Task: find the share of N replaced by C at which the volume per atom of TaNbVN3 (P-6) reaches 11.400 Å³, within 0.020 Å³. Calculations use PET-OMat-S in UPET. We can run at 0, 33.3, 66.7, 83.3 and 100 % and at no other setting.

At 33.3 %, the first calculation gives 11.078 Å³. Below target. We try 83.3 % to learn which way to move. It gives 11.326 Å³. By a straight line through the last two results, the target lies at about 98 %. Closest setting: 100 %. It gives 11.408 Å³. The result is close enough to 11.400 Å³. The search ends here, after three runs.